Solution: choosing the biaxial strain in the (10-10) plane that gives MgZnCd4S6 (P3m1) its wanted density

Using PET-MAD-S 1.6 in UPET 0.3.1, runs at several settings of biaxial strain in the (10-10) plane are made until the density of MgZnCd4S6 (P3m1) lies within 0.01 g/cm³ of 4.15 g/cm³. Results can be obtained for -2.4, -1.2, 0, +1.2 and +2.4 %, and for no other settings.

A first calculation at 0 % yields 4.23 g/cm³. So far the result is too high, and stretching a crystal usually lowers its density. This points to +1.2 % as the next setting. It gives 4.19 g/cm³.

From the last two runs, a linear estimate gives about +2.4 %. Of the settings available, +2.4 % is nearest: 4.14 g/cm³. This is within the tolerance, so the search ends here.